For TiO2 (Pnma), the minimum direct gap depends on the thickness of a film with (010) faces. The aim is to find the setting that gives 3.491 eV within a tolerance of 0.030 eV, and RPBE calculations in VASP 6.6.1 are used for this. The crystal structures had been relaxed with PBE before these calculations were made. Only a limited set of settings is available for the calculations, namely 3.8, 5.7, 7.5 and 9.4 Å.

First, the calculation is carried out at 7.5 Å. The result is 3.296 eV.

As the result lies too low and one run gives no direction, a second calculation is carried out at 3.8 Å. It yields 3.625 eV.

The results at 3.8 Å and 7.5 Å bracket the target. A run is therefore made at 5.7 Å, between the two, and 3.473 eV is found.

This value is accepted, as it lies within the tolerance of the target.